Question: at which biaxial strain in the (001) plane does the band gap of NaH (rock salt) reach 4.403 eV, within 0.004 eV? Calculations with r2SCAN in GPAW 26.7.0 answer it. Runs are available only at -1, 0, +1 and +2 %.

The search starts at −1 %. The result is 4.419 eV.

First run: extreme setting, value too high. Remaining settings lie on one side. Run at 0 % gives 4.403 eV.

That is close enough to 4.403 eV. Search done after two runs.